# Selecting among crystals of space group Pm by transverse speed of sound

Which of 12 crystals of space group Pm reaches a transverse speed of sound of 1.563 km/s, within 0.080 km/s? Candidates are calculated one after another with SevenNet-l3i5 in SevenNet 0.13.0.

For each candidate, the mean nearest-neighbour distance is available from earlier calculations. The values are as follows.

```
candidate,mean nearest-neighbour distance (Å)
Ta3Al3N8,1.91
CoNi3Si3Ge,2.30
Sc3AlN4,2.04
Zr2HfTiN2,2.18
Co3Ni5Si8,2.29
In2Ag2S3O,2.34
VNi2Pd3Si2Ge,2.41
CoAg4PdSn2,2.82
Ni6Pd2Si3Ge,2.33
MnW3B8,1.91
Pd3PtGe4,2.51
Na2TaNbO6,2.05
```

In earlier results for crystals of space group Pm, the mean nearest-neighbour distance and the transverse speed of sound mostly move in opposite directions. A candidate with a larger mean nearest-neighbour distance is therefore expected to have a lower transverse speed of sound. Na2TaNbO6 is calculated first and gives 2.522 km/s. The result is above target. Next is VNi2Pd3Si2Ge, with a larger mean nearest-neighbour distance of 2.41 Å, giving 2.281 km/s. The value is too high. Pd3PtGe4, whose mean nearest-neighbour distance is larger at 2.51 Å, gives 1.548 km/s. The target is met by Pd3PtGe4: 1.548 km/s.